The task is to find the biaxial strain in the (0001) plane at which MoP (WC type) has a volume per atom of 14.140 Å³, to within 0.020 Å³. The volume per atom is calculated with r2SCAN in GPAW. Keep in mind that the crystal can be computed at -2.4, -1.6, -0.8 and 0 % only.

We start at 0 %. The result is 14.469 Å³. It is known that stretching a crystal usually gives it more volume. Since the value so far is too high, this points the search toward −0.8 %, and that setting gives 14.307 Å³. A linear estimate based on the last two runs gives about −1.62 %. Running at the nearest setting, −1.6 %, yields 14.145 Å³. No more runs are needed, since this result is within the tolerance of the target.